**Search for a wanted minimum direct gap among crystals that contain nitrogen**

This memo describes a search among 10 crystals that contain nitrogen for a crystal whose minimum direct gap is 5.092 eV, within 0.200 eV. Each candidate is calculated in turn with LAK in VASP. Before these calculations, the structures were relaxed with r2SCAN. For each candidate, the mean atomic mass is already known and is given in the following table.

| candidate | mean atomic mass (u) |
|---|---|
| AlNO4 (P3_121) | 17.5 |
| P3N5 (Imm2) | 20.4 |
| ScAlIn2N4 (I-4m2) | 44.7 |
| Sc4AsN3 (Cm) | 37.1 |
| Y3ScIn2N6 (Pmmm) | 52.1 |
| Mg4Si3GeN8 (P1) | 22.9 |
| YScIn2N4 (I-4m2) | 52.4 |
| YSc4N5 (I4/m) | 33.9 |
| Si3Sn3N8 (Pm) | 39.5 |
| ZnAl2GeN4 (Pm) | 31.0 |

In earlier results for crystals that contain nitrogen, the mean atomic mass and the minimum direct gap mostly move in opposite directions, so that a higher mean atomic mass tends to mean a smaller minimum direct gap. The candidates are picked with this in mind. We start with Y3ScIn2N6, which gives 1.091 eV. Since the value is too low, the next choice is Mg4Si3GeN8, with a lower mean atomic mass of 22.9 u. The result is 5.138 eV. This crystal meets the requirement, and the search ends here.